**Search among crystals that contain hafnium for a specified volume per atom**

For a set of 8 crystals that contain hafnium, a candidate with a volume per atom of 10.5 Å³, within 0.3 Å³, was sought. The calculations were performed with VASP and optB86b-vdW, one candidate at a time. For each candidate, the mean atomic mass is already known and is given in the table below.

| candidate | mean atomic mass (u) |
|---|---|
| HfTiGe2 (Cmmm) | 92.9 |
| HfTiSe2S2 (P3m1) | 74.7 |
| Hf2SiGeO8 (Cmm2) | 48.8 |
| Hf2Ti3C2N3 (I4/mmm) | 56.7 |
| HfZn (CsCl type) | 121.9 |
| Hf2WC3 (I4/mmm) | 96.1 |
| HfTiC2 (Cmmm) | 62.6 |
| HfN (rock salt) | 96.2 |

For crystals that contain hafnium, earlier results indicate that the volume per atom is mostly larger when the mean atomic mass is higher. This relation was applied in selecting the candidates. The first candidate was HfTiC2, for which a volume per atom of 11.8 Å³ was obtained. Since the value exceeded the target, Hf2Ti3C2N3, with a lower mean atomic mass of 56.7 u, was calculated next, yielding 10.7 Å³. Agreement within the tolerance was thereby obtained, and the search among the crystals was ended after two runs.